Screening crystals that contain gallium by effective hole mass

One at a time, 13 crystals that contain gallium are calculated with PBE+D3(BJ) in VASP 6.6.1 until one has an effective hole mass of 1.649 mₑ, within 0.030 mₑ. Values of band gap for the candidates come from earlier calculations and are given below.

| candidate | band gap (eV) |
|---|---|
| GaIn5Se5S (Cm) | 0.5 |
| Ga2In2TeS3 (Cm) | 0.7 |
| Ga8SeS7 (P3m1) | 1.5 |
| Ga6In2TeSe7 (P3m1) | 0.4 |
| GaSbI3Cl3 (P3) | 1.7 |
| Ga3Te2Se (C2/m) | 0.8 |
| AlGaBi2O6 (R3) | 3.0 |
| AlGa3SeS3 (P3m1) | 1.4 |
| Al3GaTeSe3 (Cm) | 1.0 |
| Ga6In6TeSe5S6 (P31m) | 0.5 |
| GaAlP2 (P3m1) | 1.5 |
| Ga6In6TeSe9S2 (P31m) | 0.5 |
| Ga5InSe4S2 (Cm) | 0.9 |

For crystals that contain gallium, earlier results link a larger band gap with a larger effective hole mass in most cases. That trend steers the choice of candidate.

Ga6In6TeSe5S6 is calculated first and gives 0.305 mₑ. The result falls short. Choosing a larger band gap leads to AlGaBi2O6 (3.0 eV), which gives 1.637 mₑ. This is the crystal that was looked for, so the search ends here.